### Matching a required formation energy within a set of crystals that contain tantalum

Using Quantum ESPRESSO 7.5 at the PBEsol level, I search 12 crystals that contain tantalum for a formation energy of -0.4591 eV/atom, with a tolerance of 0.0900 eV/atom, calculating one candidate at a time. The mean nearest-neighbour distance of each candidate is known from earlier calculations and is listed in the table below.

```
candidate	structure	mean nearest-neighbour distance (Å)
TaSi2Ge2C	Imm2	2.1669
Li2TaVO6	R3	1.8559
Ta2VCN2	P3m1	2.1556
Ta5Nb	R-3m	2.8133
Li2TaAgO4	P-6m2	1.9958
TaW2Mo	P2/m	2.7364
TaVGe2	Pmm2	2.6169
TaAlGe2O6	Fm-3m	2.0435
Ta2MoN3	P3	2.0523
Ta2F	Fmmm	2.0597
ZrTa3Nb2Sn2	Pmm2	2.6873
Ta4Ru2C3N3	P-62m	2.1853
```

Among crystals that contain tantalum, a larger mean nearest-neighbour distance has mostly gone with a higher formation energy in earlier results, and I rely on this to choose among the candidates. The first candidate is Li2TaAgO4, for which I obtain -1.6347 eV/atom. The result falls short of the target. I therefore choose ZrTa3Nb2Sn2, whose mean nearest-neighbour distance is larger at 2.6873 Å, and obtain -0.1443 eV/atom. From a linear estimate based on the last two results, I expect the target near a mean nearest-neighbour distance of 2.5412 Å. The nearest remaining candidate is TaVGe2, at 2.6169 Å, which yields -0.2098 eV/atom. Since the value is too high, the next candidate should have a smaller mean nearest-neighbour distance. I take Ta4Ru2C3N3 (2.1853 Å), which yields -0.4912 eV/atom. Ta4Ru2C3N3 meets the target with -0.4912 eV/atom, reached after four runs.